The aim is to find the biaxial strain in the (001) plane that brings the band gap of ZnTe (zinc blende) to 1.121 eV, to within 0.008 eV. Calculations use PBEsol in Quantum ESPRESSO 7.5. Any run has to use one of -0.8, 0, +0.8 and +1.6 %.

First, at 0 %: 1.267 eV. Too high so far. To find the right direction, a second run at −0.8 % is made, giving 1.274 eV.

The result moved away from the target. Going the other way, +0.8 % gives 1.191 eV. From a straight line through the two latest results, the target should lie near +2.15 %. The closest setting, +1.6 %, gives 1.117 eV. The target of 1.121 eV is thus met within the tolerance after four runs.